The task is to find, among 8 crystals of space group Cm, one whose bulk modulus is 74.7 GPa to within 0.9 GPa. Each candidate is calculated separately with LDA in VASP.

From earlier calculations we know the volume per atom of each candidate. These values are collected below.

```
candidate,volume per atom (Å³)
Al5GaSb3P3,24.2
ZnCd2Hg3Te6,32.3
GeSnS2,20.9
Zn2HgSeS2,21.5
Al3GaSbAs3,23.8
ZnCd3TeSe2S,26.3
Mg2HgSeS2,23.9
Cs2Sn2Br3Cl3,34.1
```

In crystals of space group Cm, as earlier results show, the bulk modulus is mostly lower where the volume per atom is larger. This points to which candidate to take. The search starts with Al3GaSbAs3, which gives 69.6 GPa. The result is below the target. We therefore turn to a crystal with a smaller volume per atom, namely Zn2HgSeS2 (21.5 Å³), and obtain 74.5 GPa. Since this result lies within the tolerance, this crystal is the one sought.